The goal: among 11 crystals of space group R-3m that contain boron, find a density of states near the Fermi level of 1.91 states/eV per atom. Within 0.02 states/eV per atom is fine. The density of states near the Fermi level comes from PBE, run in VASP 6.6.1, candidate by candidate.

First, the volume per atom of each candidate. These come from earlier calculations.

| candidate | volume per atom (Å³) |
|---|---|
| Mg2Ni3B | 11.8 |
| Hf2BC | 13.3 |
| HfTiB2 | 12.9 |
| Sc4BN5 | 10.3 |
| Al2RuB6 | 8.6 |
| TaWB2 | 11.6 |
| ZrTaB2 | 13.3 |
| Hf2BO | 13.0 |
| Al2FeB6 | 8.2 |
| TaVB2 | 11.0 |
| Y2B | 25.4 |

We look at earlier results for crystals of space group R-3m that contain boron. Those with a larger volume per atom mostly show a higher density of states near the Fermi level. So we choose with that in mind.

Let's begin with ZrTaB2. We get 0.36 states/eV per atom. The value is too low, so we move to a larger volume per atom. We take Y2B (25.4 Å³) and get 1.90 states/eV per atom. So the answer is Y2B, with 1.90 states/eV per atom. We needed two runs to get there.